The question is at which biaxial strain in the (001) plane the effective electron mass of GaAlP2 (P-4m2) reaches 0.422 mₑ, within 0.006 mₑ. I answered it with PBEsol calculations in VASP. We can only run the calculations at -2, -1, +1 and +2 %.

Starting at +2 % gives 0.290 mₑ.

With the first run at the limit of the range giving a value that was too low, every remaining setting lies on one side of it. Next in line was −1 %, which gave 0.420 mₑ. That is close enough to 0.422 mₑ, so no further runs are needed.